Finding the biaxial strain in the (001) plane at which Ba2MgWO6 (Fm-3m) reaches a target strain normal to the plane

For Ba2MgWO6 (Fm-3m), we look for the biaxial strain in the (001) plane that brings the strain normal to the plane to 1.45 %, allowing a deviation of 0.10 %, and we do so by running PBEsol calculations in VASP. The only settings at which we can run the calculation are -1.6, -0.8, +0.8 and +1.6 %.

We begin at +1.6 %, where the calculation yields -1.22 %. To correct a value that is too low, we use the fact that a crystal that is stretched in a plane usually gets thinner across it. It points to +0.8 % as the next setting, for which we find -0.63 %. A straight line through the last two runs reaches the target at about -2.02 %. The nearest available setting is -1.6 %, which gives 1.39 %. Since this is within the tolerance of the target, the search ends at this point.